### Screening crystals of space group P-4m2 that contain nitrogen for a given refractive index

Question: which of 9 crystals of space group P-4m2 that contain nitrogen has a refractive index of 2.439, within 0.010? The refractive index is calculated with PBEsol in VASP 6.6.1, one candidate at a time. The table below gives the minimum direct gap of every candidate. These values come from earlier calculations.

```
candidate   minimum direct gap (eV)
ScAl2Ga3N6                     2.48
YAlN2                          2.17
YScN2                          1.93
ScAlGa2N4                      2.51
GaBN2                          3.49
NaTiCuN2                       1.40
YGaN2                          1.75
YInN2                          1.44
Al2Ga3InN6                     1.48
```

For crystals of space group P-4m2 that contain nitrogen, earlier results indicate that the refractive index is mostly lower where the minimum direct gap is larger. The search uses this to decide which candidate to try.

1. Run 1 is YGaN2. Its refractive index comes out as 2.681.
2. Above the target. A larger minimum direct gap is needed, so ScAlGa2N4 comes next, with 2.51 eV. Its result is 2.443.

This crystal meets the target. Done.